# Finding a target longitudinal speed of sound among crystals that contain cobalt

Using MACE-MPA-0 in MACE 0.3.16, the longitudinal speed of sound was calculated for one candidate at a time, to find which of 13 crystals that contain cobalt reaches 4.2 km/s, within 0.1 km/s.

Below are the candidates with their mean atomic mass, a property known in advance.

| candidate | mean atomic mass (u) |
|---|---|
| CoPtGe2 (Pmn2_1) | 99.82 |
| Co2Ag3 (R-3m) | 88.30 |
| CoNiCu2 (Pmm2) | 61.18 |
| CoCuPt2 (P2/m) | 128.16 |
| FeCo2Pt (Pmmm) | 92.20 |
| Al2GaCo3 (P4/mmm) | 50.08 |
| Co4Ag3Pd (R-3m) | 83.22 |
| FeCoSi4 (R-3m) | 37.85 |
| V3Co2NiSi3 (P3m1) | 45.96 |
| Co3Ag3Sn2 (Pmm2) | 92.23 |
| FeCoPt2 (I-4m2) | 126.23 |
| Co2C (Pnnm) | 43.29 |
| CoNi5Pt2 (Immm) | 92.82 |

For crystals that contain cobalt, previous calculations suggest a simple rule: where the mean atomic mass is higher, the longitudinal speed of sound is mostly lower. The next candidate is picked accordingly.

First in line is Co3Ag3Sn2. Its longitudinal speed of sound is 3.7 km/s.

The value falls short, which points to a crystal with a lower mean atomic mass. Next is Co4Ag3Pd (83.22 u), giving 4.8 km/s.

A linear estimate from the last two results points to a mean atomic mass near 88.13 u. The closest remaining candidate is Co2Ag3, at 88.30 u, which yields 4.2 km/s.

That matches the target of 4.2 km/s, and the search ends with this crystal.